We determine, through calculations with PBE in Quantum ESPRESSO, the thickness of a film with (010) faces at which the surface energy of Si6GeC (Cm) equals 1.186 J/m² within 0.020 J/m². Because the runs could be performed only at 3.7, 5.6, 7.4 and 9.3 Å, the search for the wanted value is restricted to these settings.

A first calculation at 9.3 Å gives 1.235 J/m².

With the first run at a limit of the range and its value too high, the search could move in one direction only. It turned next to 5.6 Å, and the result was 1.185 J/m².

This lies within the tolerance, so the search ends here.